Screening crystals of space group Cmmm by their effective hole mass

Out of 12 crystals of space group Cmmm, we look for a crystal whose effective hole mass comes to 1.926 mₑ, allowing 0.070 mₑ. Its effective hole mass is computed candidate by candidate with PBE in FLEUR. The structures used here were not relaxed with the same method but had been relaxed beforehand with PBEsol.

Before the search begins, it helps to recall the band gap of each candidate, which earlier calculations have already provided. These values are given in the following table.

```
candidate,band gap (eV)
TlBiI4,0.84
TlSbI4,0.52
ZrTiO4,2.16
YScGaN3,0.51
GeTeO4,0.52
ZrHfO4,3.71
MgZnH2F2,1.08
Ag6ICl5,0.67
BeCdF4,3.92
VGaO4,0.45
HfTi3O8,2.02
SnTeO4,0.63
```

The choice of candidates is guided by what earlier results show for crystals of space group Cmmm, namely that those with a larger band gap mostly have a larger effective hole mass.

We start with GeTeO4, for which the calculation gives 0.555 mₑ. The result falls short of the target. We therefore choose ZrTiO4, with its larger band gap of 2.16 eV, and the calculation gives 1.898 mₑ. This is within the tolerance around the target of 1.926 mₑ, so the crystal sought has been found.